# The biaxial strain in the (0001) plane at which Ba2TiVS6 (P-3m1) attains a prescribed volume per atom

The aim is to determine the biaxial strain in the (0001) plane at which the volume per atom of Ba2TiVS6 (P-3m1) reaches 22.8 Å³ to within 0.1 Å³. The question is addressed through calculations with PET-OMat-S in UPET. Runs were possible at 0, +0.75, +1.5 and +2.25 % only, and the discussion below is confined to these settings.

Beginning at +1.5 %, the first run returns 23.3 Å³. At 0 %, the calculation gives 22.7 Å³. This setting was selected because the preceding value was too high and because stretching a crystal usually gives it more volume.

The deviation from the target is within the tolerance. The search is accordingly complete after two runs. An interpolation between the runs places the exact value of 22.8 Å³ at approximately +0.250 %.